Which of 13 crystals with the half-Heusler structure has a volume per atom of 21.62 Å³, within 0.30 Å³? The volume per atom is calculated with optB86b-vdW in VASP, one candidate at a time. Below, the known mean atomic mass is given for each candidate.

```
candidate	mean atomic mass (u)
MnPdSb	94
LiGaSi	35
AlGaAu	98
AlGaCo	52
MgNiBi	97
YHF	36
MgMnBi	96
MnPtSb	124
MnCuSb	80
HfNiSi	88
MgCuBi	99
AlGaCu	53
LiGaGe	50
```

The choice is guided by earlier results for crystals with the half-Heusler structure: those with a higher mean atomic mass mostly have a larger volume per atom.

1. MgNiBi is the first candidate. Its volume per atom is 20.07 Å³.
2. MgCuBi follows, as its mean atomic mass of 99 u is higher and the last result was too low. The result is 21.65 Å³.

The search is complete, since this crystal's result is within the tolerance.